Using PBEsol in VASP, we search for the strain along [110] under uniaxial stress that gives SnO2 (I4_1/amd) a maximum zone-centre phonon frequency without LO shift of 731.0 cm⁻¹, within a tolerance of 1.0 cm⁻¹. Keep in mind that the runs are limited to -3, -2, -1 and 0 %.

Our first calculation is at −2 %, and it gives 737.1 cm⁻¹.

This lies above the target. To see which way the value moves, we run at 0 % as well and get 722.4 cm⁻¹.

Drawing a straight line through the last two results, we expect the target at about −1.2 %. At −1 %, the nearest setting we can use, the result is 730.4 cm⁻¹.

That is within the tolerance, so the search ends here after three runs.